Biaxial strain in the (001) plane as a control on the minimum direct gap of Li3AsO4 (Pmn2_1)

We ask at which biaxial strain in the (001) plane the minimum direct gap of Li3AsO4 (Pmn2_1) reaches 6.158 eV, within 0.004 eV, and answer with HSE06@PBE calculations in GPAW 26.7.0. PBE supplies the relaxed structures on which these calculations rest. We treat the settings as a discrete list: 0, +0.5, +1 and +1.5 %. A run at any value outside this list is not possible.

The first run, at 0 %, gives 6.179 eV.

Our first choice is the setting at one end of the range, and the result is too high. Only one side is left to search. We continue with +0.5 %, which gives 6.159 eV. With this value inside the tolerance, the search is complete after two runs.